### Selection of a crystal with a specified ionisation energy from films that contain arsenic

The question addressed was which of 10 films that contain arsenic attains an ionisation energy of 5.426 eV, within 0.020 eV. The ionisation energy was calculated successively for single candidates, using PBE with VASP.

The mean nearest-neighbour distance of each candidate is known from earlier calculations and is listed below.

| candidate | crystal structure | film | mean nearest-neighbour distance (Å) |
|---|---|---|---|
| Ga4InAs5(100) | Imm2 | 8.3 Å | 2.4914 |
| Al5SbAs3P(010) | Imm2 | 4.1 Å | 2.4139 |
| Al4SbAs2P(11-20) | R3m | 4.1 Å | 2.4063 |
| In2AsP(11-20) | P3m1 | 6.4 Å | 2.5847 |
| Al4Ga2As3P3(100) | – | 8 Å, P at the surface | 2.3953 |
| In5SbAs2P2(100) | Imm2 | 6.6 Å | 2.6282 |
| BAs(110) | zinc blende | 15.3 Å | 2.0633 |
| Al5As3P2(110) | – | 10 Å, P at the surface | 2.4120 |
| Al2GaSb2As(100) | Imm2 | 8.6 Å | 2.5456 |
| Al3In2SbAs4(11-20) | R3m | 8.5 Å | 2.5252 |

The selection is guided by earlier results for films that contain arsenic, in which a larger mean nearest-neighbour distance mostly went with a lower ionisation energy. The calculations began with In2AsP(11-20), whose ionisation energy came out as 5.320 eV. Since the last result was too low, a candidate with a smaller mean nearest-neighbour distance was taken. For Al3In2SbAs4(11-20) (2.5252 Å), 5.069 eV was obtained. Contrary to the rule of thumb, the result for Al3In2SbAs4(11-20) departed from the target. The mean nearest-neighbour distance alone is thus insufficient as a guide, and the search was continued. Since the last result was too low, a candidate with a smaller mean nearest-neighbour distance was taken. For Al4Ga2As3P3(100) (2.3953 Å), 5.416 eV was obtained. This crystal is therefore the one that was sought, and the search is ended.